### Biaxial strain in the (001) plane as a control on the band gap of ZrHfO4 (Cmmm)

For ZrHfO4 (Cmmm), we search for the biaxial strain in the (001) plane that yields a band gap of 3.43 eV within 0.02 eV, running PBE calculations in Quantum ESPRESSO. Runs are available at -1.5, 0, +1.5 and +3 % and at no other settings.

At +1.5 %, the first calculation yields 3.52 eV.

We need a second point to find the direction, as the result is too high. At +3 %, the calculation yields 3.42 eV.

With this result inside the tolerance, the search concludes.

Between the runs, an interpolation places the exact value of 3.43 eV at about +2.85 %.